**Finding the strain along [1-100] under uniaxial stress that gives TaVN2 (P-6) the wanted volume per atom**

Here we search for the strain along [1-100] under uniaxial stress that gives TaVN2 (P-6) a volume per atom of 10.559 Å³, within 0.008 Å³. Each run is a calculation with PBE in VASP 6.6.1. Only the settings -1.5, -0.75, 0, +0.75 and +1.5 % can be used for the runs, so we have to pick from this list.

For a start, we try 0 %, which gives 10.527 Å³.
The value so far is too low. Since stretching a crystal usually gives it more volume, the next run uses +0.75 %, and it gives 10.564 Å³.
This falls within the tolerance, so the search is finished.
An interpolation between the runs puts the exact value of 10.559 Å³ at about +0.649 %.